Among 10 films with (001) faces that contain oxygen, one is sought whose ionisation energy equals 6.1 eV to within 0.1 eV. Candidates are calculated in turn with PBEsol, using Quantum ESPRESSO 7.5.

Listed below is the mean nearest-neighbour distance of each candidate, as found in earlier calculations.

| candidate | crystal structure | film | mean nearest-neighbour distance (Å) |
|---|---|---|---|
| YNbO4(001) | P2_1 | 5.3 Å | 2.01 |
| NaIO4(001) | I4_1/a | 5.9 Å | 1.90 |
| Sc2TaNbO8(001) | Immm | 6.8 Å | 1.96 |
| TiGeO4(001) | I4_1/a | 5.1 Å | 1.81 |
| SrHfO3(001) | Pnma | 5.7 Å | 2.06 |
| Ba2HfO4(001) | I4/mmm | 6.7 Å | 2.30 |
| MgTi2O5(001) | Cmcm | 15.0 Å | 1.86 |
| HfTiO4(001) | C2/m | 21.7 Å | 1.94 |
| SiO2(001) | P4_32_12 | 4.6 Å | 1.57 |
| ZrHfO4(001) | P2_1/c | 8.0 Å | 2.01 |

For films with (001) faces that contain oxygen, previous results indicate that the ionisation energy is mostly lower where the mean nearest-neighbour distance is larger. The choice of the next candidate is based on this trend.

YNbO4(001) is calculated first and gives 3.6 eV. Since the value is too low, SiO2(001) is calculated next, its mean nearest-neighbour distance (1.57 Å) being smaller. The result is 6.6 eV. Since the value is too high, MgTi2O5(001) is calculated next, its mean nearest-neighbour distance (1.86 Å) being larger. The result is 6.1 eV. Since this result is within the tolerance, the crystal in question is the one looked for.